The aim is to find the biaxial strain in its plane at which NiSb2Te4 (single layer) has a density of states near the Fermi level of 1.004 states/eV per atom, within 0.010 states/eV per atom. Method: PBE in SIESTA 5.4.2. Calculations can be done at 0, +1, +2 and +3 % and at no other setting.

The search starts at 0 %, with a result of 0.833 states/eV per atom.

Starting at the extreme setting left a value that is too low. Every remaining setting lies on one side. The next run uses +1 % and gives 0.906 states/eV per atom.

By a straight line through the last two points, the target lies at about +2.3 %. +2 % is the nearest setting and gives 0.979 states/eV per atom.

Right direction, too short a step. The next run goes on to +3 % and gives 1.045 states/eV per atom.

No setting meets the target. +2 % and +3 % are neighbours, and the target lies between their results, but neither is within the tolerance. The closest is +2 %, with 0.979 states/eV per atom. A straight line between the two results reaches 1.004 states/eV per atom at about +2.4 %.